The question addressed here is what shear strain between [100] and [001] gives Sr2MnCoO6 (P4/mmm) a mean nearest-neighbour distance of 2.0620 Å, allowing a deviation of 0.0005 Å. It is answered by calculations with PBE in VASP. Results can be obtained at 0, +1.8, +3.6 and +5.4 %, but not at intermediate or further settings.

The search begins at +1.8 %, where the result is 2.0630 Å. The value is too high. To establish which way to move, a further run is made at 0 %, with the result 2.0634 Å. From a linear estimate based on the last two runs, about +6.3 % is expected to give the target. The calculation is therefore run at +5.4 % and returns 2.0554 Å. The target lies between the results at +1.8 % and +5.4 %, so the next run is at +3.6 %, which gives 2.0607 Å. Between the adjacent settings +1.8 % and +3.6 %, the results bracket the target of 2.0620 Å, yet both lie outside the tolerance. The best available choice is therefore +1.8 %, which gives 2.0630 Å. By linear interpolation, the target corresponds to about +2.6 %.